## Finding the biaxial strain in the (001) plane that gives VWSi2Ge2 (P4/mmm) a target strain normal to the plane

At which biaxial strain in the (001) plane does the strain normal to the plane of VWSi2Ge2 (P4/mmm) reach 0.793 %, within 0.100 %? Calculations with PBEsol in Quantum ESPRESSO 7.5 answer this. Calculations are available only at the following settings: -2, -1, +1 and +2 %.

The search begins at -1 %, with a result of 0.479 %.

The value so far is too low. Since a crystal that is stretched in a plane usually gets thinner across it, the next run moves to -2 %, which gives 1.007 %. Between the neighbouring settings -2 % and -1 % the result passes the target value of 0.793 %, but neither lies within the tolerance. The best available setting is -2 %, which gives 1.007 %. Interpolating linearly puts the target at about -1.6 %.